The aim was to find, among 8 crystals of two elements, a crystal with a Fermi velocity of 4.21 ×10⁵ m/s within 0.10 ×10⁵ m/s. Calculations used PBEsol in SIESTA 5.4.2, one candidate after another. Earlier calculations provide the mean nearest-neighbour distance for all candidates. The table lists them.

```
candidate   structure  mean nearest-neighbour distance (Å)
CuMo           P4/nmm                                 2.55
PtTe2       CdI2 type                                 2.72
SnSe        NiAs type                                 3.02
ZrS         NiAs type                                 2.62
Mg2Bi          P6/mmm                                 3.09
ZrSi             Cmcm                                 2.58
ScGa3      Cu3Au type                                 2.87
CuPt3          I4/mmm                                 2.71
```

For crystals of two elements, earlier results show that the Fermi velocity is mostly higher where the mean nearest-neighbour distance is larger. The search made use of this. The first calculation, for ZrSi, gives 5.03 ×10⁵ m/s. The result exceeds the target. CuMo, with its smaller mean nearest-neighbour distance of 2.55 Å, gives 4.15 ×10⁵ m/s. It is therefore the crystal we were looking for. The search took two runs.